We search 12 crystals that contain indium for one with a minimum direct gap of 0.43 eV to within 0.09 eV. Candidates are calculated one after another using PBE in GPAW. The geometries were taken from a preceding relaxation with PBEsol.

For all candidates, the mean atomic mass is known in advance, as given in the following table.

| candidate | mean atomic mass (u) |
|---|---|
| ScInN2 (R-3m) | 47 |
| ScInN2 (I4_1/amd) | 47 |
| ScGa2In3N6 (Cm) | 51 |
| Zr2InTlO6 (Amm2) | 60 |
| AlInAs2 (P-4m2) | 73 |
| InAgO2 (P6_3/mmc) | 64 |
| Ga5InAs6 (R3) | 76 |
| AlIn4P5 (Cm) | 64 |
| AlInAsP (Pmm2) | 62 |
| ScInO3 (R32) | 42 |
| Al2In2S5O (C2) | 46 |
| AlIn2P3 (I-4m2) | 58 |

Earlier results for crystals that contain indium show a tendency for the minimum direct gap to be smaller when the mean atomic mass is higher. This is used to guide the selection. We start with InAgO2, which gives 1.06 eV. The value exceeds the target, so we turn to a higher mean atomic mass and calculate AlInAs2 (73 u), which yields 0.72 eV. Because this is too high, the search moves to Ga5InAs6, a crystal with a higher mean atomic mass of 76 u. Its result is 0.29 eV. The search ends here without a match for the target of 0.43 eV. The results obtained so far, read alongside the guiding rule, indicate that the wanted crystal should have a mean atomic mass between 73 u and 76 u. No candidate that remains untried has a mean atomic mass in this interval. Of the crystals computed, Ga5InAs6 came closest, with a value of 0.29 eV.